The goal is to find the share of Si replaced by Ge at which the longitudinal speed of sound for SiC (zinc blende) comes to 12.018 km/s, within 0.200 km/s. I ran PBEsol calculations in VASP 6.6.1 at several settings. We can only run at 0, 25, 50, 75 and 100 %, which means the closest match among those is the best we can report.

At 100 %, the first calculation comes out at 8.115 km/s.

Since the first run used an extreme setting and its value was too low, the search can only move one way from there. The next run, with 50 %, gave 9.564 km/s.

The value moved towards the target without reaching it, so 0 %, further along, is next. It comes out at 12.099 km/s.

Good enough, as it's inside the tolerance, and the search ends there.

Between the calculated settings, interpolation puts exactly 12.018 km/s at around 1.6 %.